Finding the biaxial strain in the (0001) plane that gives HfSiC2 (R3m) a target band gap

The target here is a band gap of 1.240 eV for HfSiC2 (R3m), accepted within 0.008 eV. Runs at different values of the biaxial strain in the (0001) plane are calculated with PBEsol in FLEUR MaX-R8.1 until one meets it. Before these calculations, the structures had been relaxed with a different method, r2SCAN. The set of settings for which runs can be carried out is fixed to -2.4, -1.2, 0, +1.2 and +2.4 %.

A first run is made at 0 %. It gives 1.202 eV.

That is lower than needed. To find out which way to go, a second run is made at +1.2 %, with the result 1.239 eV.

This result is within the tolerance, so the search ends here.